The task is to find the biaxial strain in the (100) plane at which Ce2ZrO6 (Immm) has a mean nearest-neighbour distance of 2.270 Å, to within 0.001 Å. The calculations use PBE in VASP 6.6.1. The choice of settings is limited to 0, +0.5, +1 and +1.5 %.

At 0 %, the first calculation yields 2.263 Å. The value so far is too low. Since stretching a crystal usually moves its atoms apart, the next run uses +0.5 %. It gives 2.270 Å. The result lies within the tolerance, and the target of 2.270 Å is met after two runs.